At which strain along [0001] under uniaxial stress does Ni2Cu4Pt (R3m) attain a mean nearest-neighbour distance of 2.5438 Å within 0.0020 Å? I address this question with PBE in VASP 6.6.1. Calculations were feasible at -1, 0, +1 and +2 % and at no other setting.

At 0 %, the first calculation yields 2.5329 Å.

At this point my result was too low. It is known that stretching a crystal usually moves its atoms apart, so the next setting I chose was +1 %, and it yielded 2.5444 Å. This matches the target of 2.5438 Å within the tolerance, so I stopped the search after two runs.